### Candidates for a given ionisation energy among films that contain oxygen

Among 10 films that contain oxygen, a crystal with an ionisation energy of 7.1 eV, within 0.2 eV, is sought. Candidates are calculated one after the other with HSE06 in VASP 6.6.1.

For each candidate, the mean nearest-neighbour distance has been determined in earlier calculations. These values are collected in the table below.

\begin{tabular}{lrrr}
\hline
candidate & crystal structure & film & mean nearest-neighbour distance (Å) \\
\hline
SrGeTeO6(11-20) & P312 & 10.2 Å & 1.9168 \\
Ta2ZnO6(100) & P4\_2/mnm & 7.1 Å & 1.8923 \\
In2O3(0001) & R-3c & 7.3 Å & 2.0580 \\
La2O3(10-11) & P-3m1 & 11.8 Å & 2.2810 \\
CaAl2O4(010) & P2\_1/m & 9.4 Å & 1.9329 \\
KTlO(010) & C2/m & 7.2 Å & 2.3884 \\
SiGeN2O(010) & Cc & 8.5 Å & 1.6725 \\
SnO2(101) & rutile & 8.0 Å & 2.0201 \\
GaSiO3(11-20) & P-31m & 7.0 Å & 1.7440 \\
ZrGeO4(101) & I4\_1/a & 4.4 Å & 1.7879 \\
\hline
\end{tabular}

In choosing candidates, use is made of earlier results for films that contain oxygen, in which a lower ionisation energy was mostly found where the mean nearest-neighbour distance was larger.

A first calculation was made for GaSiO3(11-20), giving 8.1 eV. The last result lies above the target, which points to a crystal with a larger mean nearest-neighbour distance. Ta2ZnO6(100), at 1.8923 Å, produces 8.6 eV. The result for Ta2ZnO6(100) moved away from the target, against the rule of thumb, so the mean nearest-neighbour distance is evidently not all that counts. The search was continued. Since the result was too high, In2O3(0001) was chosen next for its larger mean nearest-neighbour distance of 2.0580 Å. A value of 7.2 eV was obtained. Since this crystal meets the target, it is taken as the result of the search, which required three runs.